The task is to pick, from 9 crystals of space group P-3m1 that contain chlorine, one with a formation energy of -1.6467 eV/atom, allowing 0.0100 eV/atom either way. The formation energy of each candidate is calculated with PBE in VASP 6.6.1, one at a time.

The following table gives, for each candidate, the volume per atom found in earlier calculations.

```
candidate    volume per atom (Å³)
Rb2ZrWCl6                  27.392
Cs2ZrWCl6                  29.307
Al2GaCl9                   26.417
K2ZrWCl6                   26.248
K2NaCl3                    29.097
Cs4TaBiCl12                37.352
Cs4NbBiCl12                37.054
Cs2HfWCl6                  29.086
Cs2TiWCl6                  28.275
```

Earlier results for crystals of space group P-3m1 that contain chlorine show that those with a larger volume per atom mostly have a lower formation energy. We used this to guide our choice of candidates.

The calculation for Cs2HfWCl6, the first candidate, gives -1.2959 eV/atom. This is too high, so we next take a crystal with a larger volume per atom: Cs4NbBiCl12, whose volume per atom is 37.054 Å³. It gives -1.6161 eV/atom. We need to bring the value down, so the next crystal should have a larger volume per atom. We pick Cs4TaBiCl12 (37.352 Å³) and get -1.6443 eV/atom. This is the crystal we were looking for, so the search ends here after three runs.